The aim is a volume per atom of 17.89 Å³ (tolerance 0.04 Å³) for CaCuP (P6_3/mmc), to be reached by adjusting the strain along [0001] under uniaxial stress. All runs are carried out with UPET 0.3.1 at the PET-OMAD-S level. Calculations are available only at the settings -3, -1.5, 0, +1.5 and +3 %.

The first run, at 0 %, gives 17.82 Å³. So far the value is too low. It is known that stretching a crystal usually gives it more volume, and the search is therefore moved to +1.5 %, where 18.00 Å³ results. A setting that meets the tolerance is not found. The target, 17.89 Å³, is bracketed by the results for the neighbouring settings 0 % and +1.5 %. The closer of these is 0 %, which gives 17.82 Å³. An estimate of about +0.6 % for the setting that would reach the target is obtained by linear interpolation.